# KLaZrTiO6 (I-4): setting the mean nearest-neighbour distance by changing the biaxial strain in the (001) plane

At which biaxial strain in the (001) plane does the mean nearest-neighbour distance of KLaZrTiO6 (I-4) reach 2.116 Å, within 0.001 Å? Calculations with PBEsol in CP2K answer this. Only the values -1.5, 0, +1.5 and +3 % can be sampled in the calculations.

A first run at -1.5 % yields 2.090 Å. The value so far is too low. We know that stretching a crystal usually moves its atoms apart. The next run therefore used 0 %. It gave 2.103 Å. A straight line through the last two runs reaches the target at about +1.5 %. The nearest available setting is +1.5 %, which gives 2.109 Å. From a straight line through the last two points, the target lies at about +3.3 %. The run at +3 % gives 2.116 Å. The value is within the tolerance. No further runs are needed. The search took four runs.